Which of 12 crystals that contain hafnium has a band gap of 4.017 eV, within 0.200 eV? We calculate the band gap with RPBE in GPAW 26.7.0, one candidate at a time. For the geometry, we used structures that had already been relaxed with PBE.

Each candidate comes with a known mean atomic mass, shown in this table.

```
candidate            mean atomic mass (u)
HfSiSnO6 (P2)                          47
Na2Hf2O5 (P4/mmm)                      54
HfAl (WC type)                        103
Hf2Ta3CrC6 (Cm)                        85
Hf3NbO8 (I-42m)                        63
ZrHfSi2 (P2_1/m)                       81
HfSi2O6 (C222)                         37
Ba3HfPb2O9 (P4/mmm)                    77
Zr2HfWS8 (C2/m)                        67
BaSrHf2O6 (Cmmm)                       68
SrHfAl2O6 (R32)                        42
HfTiInCuO6 (R3)                        50
```

To choose the next candidate, we use a trend seen in earlier results for crystals that contain hafnium: those with a higher mean atomic mass mostly have a smaller band gap. Starting with Hf2Ta3CrC6, we get a band gap of 0.000 eV. That is too low, so the next candidate should have a lower mean atomic mass: HfTiInCuO6, with 50 u. It gives 1.096 eV. We need a higher result, which points to a lower mean atomic mass. HfSi2O6, with 37 u, gives 5.120 eV. Drawing a straight line through the last two points, we expect the target at a mean atomic mass of about 41 u. We pick SrHfAl2O6, whose mean atomic mass of 42 u is nearest, and get 3.748 eV. The search ends here without a hit. The rule that guided it, combined with what we computed, points to a mean atomic mass somewhere from 37 u to 42 u. There is no untried candidate in that interval, so we stop. For the record, the closest result was the one for SrHfAl2O6, at 3.748 eV.